At which biaxial strain in the (001) plane does the volume per atom of Ta2WMo2 (I4mm) reach 16.497 Å³, give or take 0.030 Å³? Calculations with EAM in LAMMPS can answer that. Only -1.5, -0.75, 0, +0.75 and +1.5 % are available as settings for the runs.

A first calculation at +1.5 % yields 16.816 Å³. With the current value too high, we can use a simple physical fact. Stretching a crystal usually gives it more volume. Following this, the search moves to 0 % and obtains 16.554 Å³. That step went the right way but not far enough, so the next run is at -1.5 %, further on. It gives 16.305 Å³. The target lies between the results at -1.5 % and 0 %, so the next run is at -0.75 %, in between. It gives 16.427 Å³. The target of 16.497 Å³ turns out to lie in a gap between two neighbouring settings, -0.75 % and 0 %. Neither result is within the tolerance, so no setting qualifies. The closer one is 0 %, with 16.554 Å³, and a straight-line estimate between them places the target at about -0.34 %.